### Selecting a crystal with a prescribed minimum direct gap from crystals of space group I4mm

Which of 12 crystals of space group I4mm has a minimum direct gap of 0.41 eV, within 0.10 eV? The minimum direct gap is calculated with PBE in GPAW 26.7.0 for one candidate at a time. All calculations start from structures relaxed beforehand with r2SCAN.

For all candidates, the mean atomic mass is already available, as listed below.

| candidate | mean atomic mass (u) |
|---|---|
| Rb2SnI4BrCl | 101 |
| ZrTiPb2O6 | 65 |
| WSnO5 | 55 |
| K2SnI4BrCl | 91 |
| LaMgAlO4 | 36 |
| LaYMgO4 | 45 |
| Cs2SnI4BrCl | 112 |
| BaSrTi2O6 | 42 |
| HfWO5 | 63 |
| TiWO5 | 45 |
| ZrTiGe2O6 | 38 |
| LaLuMgO4 | 57 |

Among crystals of space group I4mm, a higher mean atomic mass mostly goes with a smaller value of minimum direct gap, according to earlier results. The search makes use of this.

The calculation for LaYMgO4, taken first, yields 2.88 eV.

The result lies above the target. The search therefore moves to Rb2SnI4BrCl, whose mean atomic mass is higher at 101 u, and obtains 0.49 eV.

This crystal matches the target 0.41 eV, so the search stops here after two runs.